# Adjusting biaxial strain in the (001) plane to reach a set mean nearest-neighbour distance in GaInSbAs (Pmm2)

Runs with PET-OMAD-S in UPET 0.3.1 were made to find the biaxial strain in the (001) plane at which GaInSbAs (Pmm2) had a mean nearest-neighbour distance of 2.588 Å, within 0.001 Å. Runs were possible only at the following settings: -1.5, -0.75, 0, +0.75 and +1.5 %.

Starting at +1.5 %, the calculated value was 2.594 Å. The current value was too high, and stretching a crystal usually moves its atoms apart. Accordingly, 0 % was chosen as the next setting. Its run gave 2.581 Å.

A linear estimate from the last two runs put the target at about +0.81 %, so the next run was made at the nearest available setting, +0.75 %. It gave 2.587 Å. This value was accepted as within the tolerance, which ended the search.